This memo describes a search among 11 crystals that contain germanium for a crystal whose minimum direct gap is 3.612 eV, within 0.100 eV. Each candidate is calculated in turn with PBE0@PBE in GPAW 26.7.0. The structures used here come from an earlier relaxation with r2SCAN+D3(BJ). The following table gives the mean atomic mass of every candidate. These values are known beforehand.

```
candidate,structure,mean atomic mass (u)
ZrGeTe4,Cmc2_1,112.4
Ge2CO2,I-4m2,37.9
GeP,C2/m,51.8
In2Ge4O11,P-1,40.9
Ga2Ge4O11,P-1,35.6
Ge2H2O3,R-3,27.9
GeSn3S8,P2/m,57.1
La2GeBr2,R-3m,102.1
Al2Ge4O11,P-1,30.6
GeSnO3,C2/m,47.9
GeSnSe3S,P3m1,76.7
```

Earlier results for crystals that contain germanium show that those with a higher mean atomic mass mostly have a smaller minimum direct gap. This guides the choice of candidates.

A first calculation for Ga2Ge4O11 gives a minimum direct gap of 4.626 eV.

The result is above the target. We therefore move to a crystal with a higher mean atomic mass, namely GeP (51.8 u), which gives 1.776 eV.

From the last two results, a straight line reaches the target at a mean atomic mass of roughly 41.4 u. The remaining candidate closest to this is In2Ge4O11, at 40.9 u, and it gives 3.628 eV.

This crystal meets the requirement, and the search ends here.